This section asks which pressure gives Co3RuSi8 (C2/m) a change in volume per atom of -0.80 %, within 0.10 %. Each run is a PBEsol calculation in Quantum ESPRESSO. Runs are only possible at the following settings: 1.5, 3, 4.5 and 6 GPa.

Our first run is at 3 GPa and gives -1.49 %. This is too low, and a single run does not show which way to go, so a second run follows at 1.5 GPa. It gives -0.74 %. This is close enough to the target of -0.80 %, within the tolerance, and the search ends after two runs.